# Pressure required for a target volume per atom of MgH2 (rutile)

The pressure is sought at which MgH2 (rutile) has a volume per atom of 9.03 Å³ within 0.10 Å³. Each run is a CHGNet 0.3.0 calculation in the chgnet package. Calculations are available only at 0, 4, 8 and 16 GPa.

Starting at 0 GPa gives 10.18 Å³. The value so far is too high. Since pressure lowers the volume per atom, the next setting is 4 GPa, which gives 9.61 Å³. A straight line through the last two runs reaches the target at about 8.1 GPa. The nearest available setting, 8 GPa, gives 9.07 Å³. The target 9.03 Å³ is met within the tolerance, which ends the search after three runs.